Matching a required band gap within crystals that contain nitrogen

A band gap of 1.91 eV, to within 0.10 eV, is sought among 11 crystals that contain nitrogen. One candidate at a time is calculated with HSEsol in the unnamed plane-wave code. The calculations were performed on structures previously relaxed at the PBEsol level.

Known values of the mean atomic mass are given for all candidates in the following table.

```
candidate     structure  mean atomic mass (u)
WMoN2              P3m1                    77
TaNbVN3            Amm2                    61
TaNbN2             Imm2                    75
Hf2NbN3          I4/mmm                    82
BeAgN            P2_1/c                    44
ScGa2BN4             Cm                    31
ZrHfMo2N4        P4/mmm                    65
Y2Sc2GaIn2N7       Imm2                    48
InN                Pa-3                    64
Si2Ge3SnN8           C2                    36
NbN              I4_1md                    53
```

For crystals that contain nitrogen, a smaller band gap has mostly been found together with a higher mean atomic mass in earlier results, and candidates are chosen on this basis.

The first candidate is WMoN2, and its band gap comes out as 0.00 eV. As the value lies below the target, NbN is selected, having a lower mean atomic mass of 53 u. It gives 0.88 eV. Since the result is too low, a lower mean atomic mass is required. The candidate BeAgN (44 u) gives 1.97 eV. This is the crystal that was sought, and the search ends after three runs.